9 crystals that contain phosphorus are candidates. Goal: Young's modulus 63.6 GPa within 3.0 GPa. The Young's modulus of each is computed in turn with PBEsol in the unnamed plane-wave code. The formation energy of each candidate is known from earlier calculations:

\begin{tabular}{lrr}
\hline
candidate & structure & formation energy (eV/atom) \\
\hline
In2SbP & R3m & -0.08 \\
Na2Ag7P3 & C2/m & 0.10 \\
TaNbMoP3 & P-6 & -0.96 \\
Ga4SbAsP2 & I-4 & -0.29 \\
GaIn3Sb3P & Pmm2 & -0.09 \\
Al3GaIn2P6 & Cm & -0.41 \\
ScGaP2O8 & P-4 & -2.51 \\
Ca3Ag3AsP2 & P3 & -0.81 \\
Ga4SbAs2P & P-42m & -0.25 \\
\hline
\end{tabular}

Among crystals that contain phosphorus, a higher formation energy mostly goes with a lower Young's modulus, according to earlier results. The search uses this.

1. TaNbMoP3 is calculated first: 331.2 GPa.
2. Too high. Next is Na2Ag7P3, with the higher formation energy of 0.10 eV/atom, giving 25.6 GPa.
3. The last two results, joined by a straight line, place the target near a formation energy of -0.03 eV/atom. In2SbP, with -0.08 eV/atom, is closest of those left. Result: 61.7 GPa.

With a target of 63.6 GPa, this crystal meets the criterion, and no further crystals are needed.